## Matching a required minimum direct gap within crystals that contain zinc

The minimum direct gap of 11 crystals that contain zinc is calculated one candidate at a time, with PBE in SIESTA, until one reaches 1.830 eV within 0.100 eV. All calculations used structures relaxed earlier with LDA. Known mean atomic mass of the candidates:

```json
[
  {"candidate": "ZnIn2S4 (spinel)", "mean atomic mass (u)": 60.5},
  {"candidate": "ZnCd6S7 (I-4m2)", "mean atomic mass (u)": 68.9},
  {"candidate": "Zn2CdHg2Te5 (Cm)", "mean atomic mass (u)": 128.2},
  {"candidate": "Zn5CdHg2Te8 (Pm)", "mean atomic mass (u)": 116.3},
  {"candidate": "ZnPbS2 (R3m)", "mean atomic mass (u)": 84.2},
  {"candidate": "Mg7ZnO8 (Cmmm)", "mean atomic mass (u)": 22.7},
  {"candidate": "Mg3Zn2O5 (C2/m)", "mean atomic mass (u)": 28.4},
  {"candidate": "Zn5CdHg2Se8 (Pm)", "mean atomic mass (u)": 92.0},
  {"candidate": "ZnCdSe2 (P3m1)", "mean atomic mass (u)": 83.9},
  {"candidate": "Zn5Hg3S8 (Pm)", "mean atomic mass (u)": 74.1},
  {"candidate": "ScZnAlO4 (R3m)", "mean atomic mass (u)": 28.8}
]
```

For crystals that contain zinc, earlier results link a higher mean atomic mass to a smaller minimum direct gap in most cases. The choice follows this rule.

The search starts with ZnPbS2, which gives 1.546 eV.

The value falls short of the target, so the next candidate has a lower mean atomic mass. Zn5Hg3S8, at 74.1 u, gives 1.117 eV.

The result for Zn5Hg3S8 moved away from the target, against the rule of thumb, so mean atomic mass is not all that counts. Since the value fell short of the target, ZnIn2S4 was chosen for its lower mean atomic mass of 60.5 u. The result was 1.768 eV.

This meets the target within the tolerance, so the search ends here with this crystal.